The aim is to identify, among 14 crystals of two elements, a crystal whose maximum zone-centre phonon frequency without LO shift is 721 cm⁻¹ within 10 cm⁻¹. Candidates are calculated sequentially with revTPSS, using VASP. Earlier calculations give the following values of mean nearest-neighbour distance for the candidates.

```
candidate	mean nearest-neighbour distance (Å)
ZrN (rock salt)	2.29
BeCo (CsCl type)	2.22
YSb (rock salt)	3.08
CoPt (CsCl type)	2.58
TiGe (zinc blende)	2.51
TiBe (CsCl type)	2.52
BeNi (CsCl type)	2.24
AlN (wurtzite)	1.89
BaF2 (fluorite)	2.70
TiC (rock salt)	2.16
PtGe (zinc blende)	2.41
RuSi2 (fluorite)	2.44
InAs (zinc blende)	2.65
YAs (rock salt)	2.90
```

Earlier results show that for crystals of two elements the maximum zone-centre phonon frequency without LO shift is mostly lower when the mean nearest-neighbour distance is larger. The choice of candidates follows this trend.

1. The search begins with BeNi, which gives 517 cm⁻¹.
2. As the result lies below the target, AlN is chosen next for its smaller mean nearest-neighbour distance of 1.89 Å. It yields 716 cm⁻¹.

The result agrees with the target of 721 cm⁻¹ within the tolerance, and this crystal is therefore the one that was sought.